The aim was a band gap of 0.902 eV for BiSbTeSe2 (R3m), within 0.030 eV, by adjusting the share of Se replaced by S. All runs were PBE+D3(BJ) calculations in GPAW 26.7.0. The set-up only allows runs at 0, 25, 50, 75 and 100 %, so I can't check any intermediate values.

The first run, at 50 %, gave 0.720 eV. Since the result is below the target and one run says nothing about the direction, I ran a second calculation at 75 %, which came to 0.744 eV. That was the right direction but not far enough. Continuing to 100 % gave 0.890 eV. That falls within the tolerance, so no further runs were needed.